# Finding the thickness of a film with (100) faces that gives Ag3AsS4 (Pmn2_1) the wanted band gap

This search looks for the thickness of a film with (100) faces at which the band gap of Ag3AsS4 (Pmn2_1) equals 2.810 eV, with a tolerance of 0.030 eV. The calculations are done with HISS in the unnamed code. The geometries come from an earlier relaxation with HSE06. The accessible settings are limited to 3.9, 7.7, 11.6 and 15.5 Å.

The first run, at 7.7 Å, gives 3.204 eV.

This is too high, and one run does not show which direction to take. A second run at 15.5 Å gives 2.686 eV.

Between 7.7 Å and 15.5 Å the value crosses the target. A run at 11.6 Å, within that interval, gives 2.802 eV.

This is within the tolerance, and the search ends.